The biaxial strain in the (001) plane required for a chosen in-plane stress in NbCu3Se2S2 (Cmm2)

In this exercise, the biaxial strain in the (001) plane is varied until the in-plane stress of NbCu3Se2S2 (Cmm2) equals -1.077 GPa within 0.100 GPa. The values are calculated with r2SCAN using VASP. The search is restricted to the settings at which runs can be performed, namely -1, -0.5, +0.5 and +1 %.

Starting at +0.5 %, we obtain 0.534 GPa. As the value found so far is too high and more stretching needs more tensile stress, the search continues with -1 %. The result at this setting is -1.079 GPa. This lies within the tolerance of the target, and the search ends here after two runs. For reference, interpolation between the runs gives about -0.998 % as the setting for exactly -1.077 GPa.